The aim was a density of 5.100 g/cm³ for Sr4ZrTi3O12 (Pmmm), to within 0.005 g/cm³, by adjusting the biaxial strain in the (010) plane. The calculations used r2SCAN in VASP. Runs are possible at -0.5, 0, +0.5 and +1 % and at no other settings.

At 0 %, the calculation gives 5.135 g/cm³. Because stretching a crystal usually lowers its density, and the current value is too high, the appropriate next step is +1 %. The run there gives 5.066 g/cm³. Drawing a straight line through the two most recent points puts the target near +0.51 %, so the next run is at +0.5 %, the closest setting available, and it yields 5.100 g/cm³. With the result inside the tolerance, the search stops at this point.

The table that follows lists each of the runs described above, in the order in which they were carried out.

```
strain (%)	density (g/cm³)
0	5.135
1	5.066
0.5	5.100
```